### Crystals that contain silver: finding a crystal by its elastic constant C44

Which of these 11 crystals that contain silver reaches an elastic constant C44 of 15.7 GPa? A miss of up to 0.9 GPa is allowed. We compute the elastic constant C44 of one candidate after another, using PET-OMat-S+D3(BJ) in UPET.

The table shows the formation energy for every candidate, taken from earlier calculations.

```
candidate   structure  formation energy (eV/atom)
YAgTeSe           R3m                     −1.0210
LiAgCl2           R3m                     −1.3017
NaAgCl2           R3m                     −1.2494
ZnAgPS4           I-4                     −0.4410
InAgHg2Te4      I-42m                     −0.1414
LiGa2AgS4       I-42m                     −0.8404
Hf2AgIrSn2        R3m                     −0.4645
TlAgHg2Te4      I-42m                     −0.0612
LuAgTeSe          R3m                     −0.9659
AlAgHg2Te4      I-42m                     −0.1760
InAgCl4          R-3m                     −0.9506
```

Earlier work on crystals that contain silver helps here. In those crystals, the elastic constant C44 mostly rises as the formation energy rises. So we pick candidates accordingly. Start with AlAgHg2Te4. The calculated elastic constant C44 is 20.8 GPa. That is too high. So we pick a crystal with a lower formation energy: ZnAgPS4, whose formation energy is −0.4410 eV/atom. It gives 19.6 GPa. The result is above the target. We move to LiGa2AgS4, with a lower formation energy of −0.8404 eV/atom. Its result is 25.5 GPa. So LiGa2AgS4 moved us away from the target. The rule of thumb fails here, and the formation energy is not the whole story. The search goes on. A lower formation energy should bring the value down. So we try LiAgCl2, at −1.3017 eV/atom. The result is 4.0 GPa. A straight line through the last two results puts the target at a formation energy of about −1.0507 eV/atom. Of the candidates left, YAgTeSe comes nearest, at −1.0210 eV/atom, and it gave 15.4 GPa. That matches 15.7 GPa. The search ends after five runs.